## The biaxial strain in the (0001) plane at which W3MoTe3Se5 (P3m1) reaches a target minimum direct gap

The aim is to find the biaxial strain in the (0001) plane at which the minimum direct gap of W3MoTe3Se5 (P3m1) reaches 0.340 eV, to within 0.009 eV. The minimum direct gap is calculated with rev-vdW-DF2 in VASP 6.6.1. Calculations are available only at the following settings: -1.5, -1, -0.5 and 0 %.

A first calculation at 0 % gives 0.216 eV. With the first value too low at an end of the available range, all remaining settings lie on one side of it. Next comes -0.5 %, at which the result is 0.273 eV. Drawing a straight line through the last two results gives about -1.09 % for the target. The run is made at -1 %, the nearest available setting, and yields 0.335 eV. The result agrees with the target of 0.340 eV within the tolerance, so the search stops here.